Let's find a crystal among 11 crystals with the wurtzite structure whose lattice parameter a is 3.81 Å, within 0.06 Å. We run GPAW with r2SCAN+D3(BJ) on one candidate at a time.

We don't have to calculate the mean atomic mass. It is already known for all candidates:

| candidate | mean atomic mass (u) |
|---|---|
| BAs | 42.87 |
| ZnS | 48.72 |
| BN | 12.41 |
| CdS | 72.23 |
| BP | 20.89 |
| CdTe | 120.00 |
| GaAs | 72.32 |
| InAs | 94.87 |
| AlAs | 50.95 |
| InP | 72.90 |
| HgTe | 164.09 |

Among crystals with the wurtzite structure, earlier results show that a higher mean atomic mass mostly comes with a larger lattice parameter a. This guides which candidate we try next. We start with AlAs, and its lattice parameter a comes out as 3.99 Å. The result exceeds the target, so a lower mean atomic mass is needed. BAs has 42.87 u and gives 3.35 Å. As the result falls short of the target, ZnS, with a higher mean atomic mass of 48.72 u, is calculated next and gives 3.78 Å. This is the crystal we were looking for, so the search ends here.